Setting the density of HfSnTe2S2 (Imma) through the biaxial strain in the (001) plane

This workflow searches for the biaxial strain in the (001) plane that brings the density of HfSnTe2S2 (Imma) to 6.05 g/cm³ (tolerance 0.01 g/cm³). Each run is a PET-MAD-S 1.6 calculation in UPET. The workflow supports runs at the following settings only: -2.4, -1.2, 0, +1.2 and +2.4 %.

A first calculation at 0 % returns 6.19 g/cm³. At this point the result is too high. It is known that stretching a crystal usually lowers its density, so the search moves to +1.2 %, obtaining 6.12 g/cm³. A linear estimate from the last two results puts the target at roughly +2.4 %, so the next run is at +2.4 %. It gives 6.05 g/cm³. This lies within the tolerance, so the search ends.